The aim is to establish the thickness of a hydrogen-capped film with (110) faces for which the minimum direct gap of SiC (zinc blende) lies within 0.04 eV of 2.42 eV. To this end, runs at several settings were made with r2SCAN in VASP 6.6.1. Only the settings 4.6, 6.2, 7.7 and 9.2 Å are accessible to calculation.

The first run, at 7.7 Å, gives 2.59 eV.

The value exceeds the target. One run alone does not indicate the direction of change, so a further run follows at 4.6 Å, giving 3.31 eV.

Moving in the opposite direction, the next run is made at 9.2 Å. It gives 2.41 eV.

The deviation from the target is within the tolerance, and the search ends here.